**The biaxial strain in the (001) plane at which K2TaBr6 (Fm-3m) attains a specified volume per atom**

The volume per atom of K2TaBr6 (Fm-3m) is to be brought to 32.15 Å³, within 0.04 Å³, by adjusting the biaxial strain in the (001) plane. All runs use r2SCAN in VASP 6.6.1. The runs were restricted to -1.5, -0.75, 0, +0.75 and +1.5 %, and no other settings can be evaluated.

The first run, at 0 %, gives 31.92 Å³. At this stage the result is too low. It is known that stretching a crystal usually gives it more volume. The search therefore moves to +1.5 %, where the value is 32.32 Å³. On a linear estimate from the last two runs, about +0.86 % is required. The run at +0.75 %, closest to this, gives 32.13 Å³. With this result inside the tolerance, the search stops.